A target minimum direct gap among crystals of three elements

Here we search 8 crystals of three elements for one whose minimum direct gap comes to 2.73 eV within 0.10 eV. Calculations with r2SCAN-L in VASP 6.6.1 are run for one candidate at a time.

For each candidate we already know the mean atomic mass, as the following table shows.

| candidate | mean atomic mass (u) |
|---|---|
| Cd3TeS2 (P3m1) | 88.2 |
| Sr2SeS (R-3m) | 71.6 |
| Mg2SeS (R-3m) | 39.9 |
| CaZrF6 (Fm-3m) | 30.7 |
| Ca2SeS (R-3m) | 47.8 |
| CaSnF6 (Fm-3m) | 34.1 |
| Ba2SeS (R-3m) | 96.4 |
| CsYSe2 (R-3m) | 94.9 |

To choose among the candidates, we relied on a trend seen in earlier results for crystals of three elements: a higher mean atomic mass mostly goes with a smaller minimum direct gap.

Our first choice is Sr2SeS, with a calculated minimum direct gap of 3.06 eV. The result is above the target. Following the rule of thumb, we turn to a higher mean atomic mass and try CsYSe2 (94.9 u), which gives 2.74 eV. With this result the crystal meets the requirement, and the search stops.